Which of 13 titanium-doped crystals that contain nitrogen has a substitution energy of −3.178 eV, within 0.200 eV? We calculate the substitution energy one candidate at a time with PBEsol in VASP 6.6.1. Previous calculations provide the following values of change in volume per atom for the candidates:

| candidate | crystal structure | defect | change in volume (%) |
|---|---|---|---|
| ZrMoN2 | P-6m2 | Ti-doped, cell of 36 atoms | −1.143 |
| TaMoN2 | P-6m2 | Ti-doped, cell of 36 atoms | −0.731 |
| TaW2N3 | R32 | Ti-doped, +2% biaxial strain in the (0001) plane, cell of 24 atoms | −0.731 |
| ZrHf2CN2 | I4/mmm | Ti-doped, cell of 30 atoms | −1.397 |
| YScAl2N4 | P2/m | Ti-doped, cell of 32 atoms | −1.333 |
| ScInN2 | P4/mmm | Ti-doped, cell of 32 atoms | −0.980 |
| W2MoN3 | P-6m2 | Ti-doped, cell of 24 atoms | −0.689 |
| YSc2N3 | Pmmm | Ti-doped, cell of 24 atoms | −4.134 |
| Hf4C3N | Pm-3m | Ti-doped, cell of 32 atoms | −0.979 |
| WMo3N4 | P-3m1 | Ti-doped, cell of 32 atoms | −0.424 |
| ZrWN2 | P-6 | Ti-doped, cell of 36 atoms | −0.854 |
| Zr4Ni2N | Fd-3m | Ti-doped, cell of 28 atoms | −1.380 |
| Zr2TaNbN4 | Pmm2 | Ti-doped, cell of 32 atoms | −0.499 |

Prior data on titanium-doped crystals that contain nitrogen link a larger change in volume per atom with a lower substitution energy in most cases. This relation directs the search. First, Ti-doped TaMoN2 is calculated, yielding −1.605 eV. Since the value lies above the target, we choose Ti-doped WMo3N4, a crystal with a larger change in volume per atom (−0.424 %). It returns −3.202 eV. The search concludes with this crystal, which matches the target.